The minimum direct gap of Mg4ZrSnO8 (P2/m) depends on the biaxial strain in the (001) plane. Which biaxial strain in the (001) plane gives 3.409 eV, within 0.030 eV? rev-vdW-DF2 calculations in CP2K 2026.2 are used to find out. Geometries were not relaxed here. They were taken from a relaxation with r2SCAN. Runs are available only at 0, +1.5, +3 and +4.5 %.

At 0 %, the first run gives 3.570 eV. The first run sat at an extreme setting and came out too high. That leaves settings on one side only. +3 % is next. It gives 3.219 eV. A linear estimate from the last two runs puts the target at about +1.4 %. The next run is at +1.5 %, the nearest setting. Result: 3.410 eV. That is close enough to 3.409 eV. Search done after three runs.